**Band gap of Ga3AlAs4 (P-43m) as a function of pressure**

Which pressure brings the band gap of Ga3AlAs4 (P-43m) to 1.196 eV? We accept results within 0.020 eV. Each run is done with ABINIT at the PBEsol level. The list of possible settings is fixed: 0, 2, 4 and 6 GPa. Runs at other settings are not possible.

The first run, at 0 GPa, gives 0.734 eV.

Run one sat at the edge of the available settings. The value it gave was too low. So the search can only move one way from here. Next up is 4 GPa, which gives 1.084 eV.

A straight line through the last two points hits the target near 5.3 GPa. Running at 6 GPa, the closest setting, gives 1.189 eV.

This matches 1.196 eV within the tolerance. No further runs are needed.